For B6AsN5 (Cm), the question is at which pressure the lattice parameter b reaches 2.6874 Å, within 0.0020 Å. Calculations with GFN1-xTB in tblite answer it one run at a time. It helps to keep in mind that the calculations cover just 0, 4, 8 and 12 GPa, and nothing beyond these settings.

Starting at 0 GPa, the calculation returns 2.7214 Å. It is known that pressure usually shortens the lattice parameters. Because the result obtained so far is too high, the next run uses 8 GPa, and it yields 2.6988 Å. The last two points, joined by a straight line, suggest about 12.0 GPa. So the next run is at 12 GPa, the nearest setting, with a result of 2.6883 Å. The value now falls within the accepted range around the target, so the search is complete after three runs.